Among 11 crystals that contain hafnium, a crystal with a band gap of 0.876 eV, to within 0.200 eV, was sought. Candidates were calculated one after another with PBE, using Elk. For all candidates, the mean atomic mass was available beforehand. The values are listed below.

| candidate | mean atomic mass (u) |
|---|---|
| Ba2HfTiO6 (Fm-3m) | 59.70 |
| HfMoN2 (P4/nmm) | 75.61 |
| HfAl2SnO6 (P4/mmm) | 44.72 |
| Hf3NbN4 (Pm-3m) | 85.55 |
| Hf2GeO6 (Immm) | 58.40 |
| HfO2 (I4_1/amd) | 70.16 |
| ZrHfS4 (P-4m2) | 66.33 |
| Zr2HfN3 (P-3m1) | 67.16 |
| ZrHf2O6 (Immm) | 60.47 |
| ZrHfO4 (P-4m2) | 55.62 |
| ZrHfSe4 (P-4m2) | 97.60 |

In earlier results for crystals that contain hafnium, crystals whose mean atomic mass was higher mostly had a smaller band gap. Candidates were chosen with this in mind.

The first calculation, for ZrHf2O6, yielded 3.491 eV. The value lay above the target, so the search moved to a higher mean atomic mass. For Hf3NbN4, with 85.55 u, the calculation gave 0.000 eV. By a linear estimate from the two latest results, the target corresponds to a mean atomic mass of about 79.26 u. The closest remaining candidate, HfMoN2 at 75.61 u, yielded 0.000 eV. The value lay below the target, so the search moved to a lower mean atomic mass. For Zr2HfN3, with 67.16 u, the calculation gave 0.000 eV. As the value fell short of the target, the next candidate was ZrHfS4, whose mean atomic mass was lower at 66.33 u. The result was 0.828 eV. With this result the search was complete, as the crystal met the target.